Sought: the biaxial strain in the (0001) plane that gives TaMoTe4 (P-6m2) a volume per atom of 26.679 Å³ ± 0.090 Å³. Method: rev-vdW-DF2. Program: VASP. Calculations are available only at -2.4, -1.2, 0, +1.2 and +2.4 %.

The first run, at 0 %, gives 26.072 Å³. The result is too low. The next setting, +1.2 %, was taken on the side indicated by the fact that stretching a crystal usually gives it more volume. It gave 26.473 Å³. Since the change was in the right sense but too small, +2.4 % is tried next, giving 26.924 Å³. Between the adjacent settings +1.2 % and +2.4 % the result passes the target 26.679 Å³, but neither value is within the tolerance. The nearest result belongs to +1.2 % and is 26.473 Å³. Interpolating linearly, the target would be reached at about +1.7 %.